## Finding the biaxial strain in the (110) plane that gives Ba2SnO4 (I4/mmm) a chosen minimum direct gap

The minimum direct gap of Ba2SnO4 (I4/mmm) should come to 3.39 eV, within 0.03 eV. The question is which biaxial strain in the (110) plane achieves this. Runs with PBEsol in VASP are used to find out. The search is limited to -3, -1.5, 0, +1.5 and +3 %. Runs cannot be made at any other setting.

The search starts at 0 %. The result is 3.13 eV.

That is too low. The direction is not yet known. A second run goes at -3 %. It gives 3.38 eV. The target is met. The search ends here, after two runs.